## Finding the biaxial strain in the (0001) plane that gives CeYCo6B4 (P6/mmm) a set in-plane stress

The in-plane stress of CeYCo6B4 (P6/mmm) depends on the biaxial strain in the (0001) plane. We look for the setting that gives 3.90 GPa, within 0.90 GPa. Each run uses PET-OMat-S in UPET. Our data set gives results at -3, -1.5, +1.5 and +3 % only.

The search starts at −1.5 %, with a result of −4.80 GPa. Physics points the way here: more stretching needs more tensile stress. With the value too low, we pick +1.5 %. The result is 3.91 GPa. This meets the target of 3.90 GPa. The search ends.